Search for Pt (fcc): at what share of Pt replaced by Ru is the volume per atom equal to 13.4 Å³, within 0.1 Å³? Each run is a PBEsol calculation in VASP. Runs are available only at 0, 25, 50, 75 and 100 %.

Starting at 75 % gives 13.7 Å³.

Too high. A second run at 100 % shows which way to go. It gives 13.4 Å³. That is close enough to 13.4 Å³. Search done after two runs.